## Tuning the strain normal to the plane of AuSn (NiAs type) by biaxial strain in the (0001) plane

The aim is the biaxial strain in the (0001) plane that brings the strain normal to the plane of AuSn (NiAs type) to -0.677 % within 0.100 %. The calculations use PBEsol in Quantum ESPRESSO. Calculations are available only at -2, -1, +1 and +2 %.

At -1 %, the first calculation yields 0.728 %. The value so far is too high. Since a crystal that is stretched in a plane usually gets thinner across it, the next run used +2 %, which gave -1.178 %. From the last two runs, a linear estimate puts the target at about +1.2 %. The closest available setting is +1 %, which gives -0.622 %. This result lies within the tolerance, which ends the search after three runs.